For PdPtTe2 (Pmmm), the strain along [001] under uniaxial stress is adjusted until the calculated Fermi velocity lies within 0.05 ×10⁵ m/s of 4.50 ×10⁵ m/s. All runs use WC in GPAW 26.7.0. Structures: relaxed with PBEsol prior to these calculations. The set of permitted settings is restricted to -1.5, 0, +1.5 and +3 %.

Run 1: at 0 %, result 5.23 ×10⁵ m/s.

The value exceeds the target, and the direction of the dependence is not yet known. A second run at -1.5 % gives 6.05 ×10⁵ m/s.

A straight line through the last two runs reaches the target at about +1.3 %. The nearest available setting is +1.5 %, which gives 4.63 ×10⁵ m/s.

The last step fell short of the target. A run further along, at +3 %, yields 4.51 ×10⁵ m/s.

With this result the target of 4.50 ×10⁵ m/s is reached within the tolerance, and the search stops.